The task is to find, among 14 films with (110) faces that contain sulfur, a crystal with an ionisation energy of 3.51 eV, within 0.07 eV. We calculate the ionisation energy for one candidate after another, with PBEsol in GPAW. The table below summarizes the mean nearest-neighbour distance of each candidate, taken from earlier calculations.

```json
[
  {"candidate": "GaCuS2(110)", "crystal structure": "I-42d", "film": "9.4 Å", "mean nearest-neighbour distance (Å)": 2.2492},
  {"candidate": "ReMoTe2S2(110)", "crystal structure": "Imm2", "film": "10.0 Å", "mean nearest-neighbour distance (Å)": 2.4488},
  {"candidate": "LiGaS2(110)", "crystal structure": "Pna2_1", "film": "10.1 Å", "mean nearest-neighbour distance (Å)": 2.2660},
  {"candidate": "SiS2(110)", "crystal structure": "I-42d", "film": "9.5 Å", "mean nearest-neighbour distance (Å)": 2.0886},
  {"candidate": "Sn2SeS3(110)", "crystal structure": "Imm2", "film": "10.5 Å", "mean nearest-neighbour distance (Å)": 2.5471},
  {"candidate": "BaS(110)", "crystal structure": "rock salt", "film": "6.8 Å", "mean nearest-neighbour distance (Å)": 3.1021},
  {"candidate": "SnS(110)", "crystal structure": "rock salt", "film": "8.1 Å", "mean nearest-neighbour distance (Å)": 2.6330},
  {"candidate": "GePbSeS(110)", "crystal structure": "Pmn2_1", "film": "7.6 Å", "mean nearest-neighbour distance (Å)": 2.6077},
  {"candidate": "SnSeS(110)", "crystal structure": "Imma", "film": "5.3 Å", "mean nearest-neighbour distance (Å)": 2.5178},
  {"candidate": "CdS(110)", "crystal structure": "zinc blende", "film": "10.3 Å", "mean nearest-neighbour distance (Å)": 2.4770},
  {"candidate": "Cd3SeS2(110)", "crystal structure": "Cmc2_1", "film": "6.3 Å", "mean nearest-neighbour distance (Å)": 2.4866},
  {"candidate": "AgGaS2(110)", "crystal structure": "I-42d", "film": "8.0 Å", "mean nearest-neighbour distance (Å)": 2.3099},
  {"candidate": "TiSnS4(110)", "crystal structure": "Imma", "film": "7.5 Å", "mean nearest-neighbour distance (Å)": 2.3842},
  {"candidate": "Pb2TeS(110)", "crystal structure": "P4/mmm", "film": "12.6 Å", "mean nearest-neighbour distance (Å)": 2.8817}
]
```

The choice is guided by what earlier results show for films with (110) faces that contain sulfur. Within this group, a larger mean nearest-neighbour distance mostly comes with a lower ionisation energy.

1. We begin with SnS(110), which gives 4.58 eV.
2. This is too high, so we turn to a crystal with a larger mean nearest-neighbour distance: Pb2TeS(110), whose mean nearest-neighbour distance is 2.8817 Å. It gives 4.48 eV.
3. That lies above the target, so we look for a larger mean nearest-neighbour distance. The choice is BaS(110), whose mean nearest-neighbour distance is 3.1021 Å, and the result is 3.49 eV.

This is close enough to the target, so we have found the crystal in question.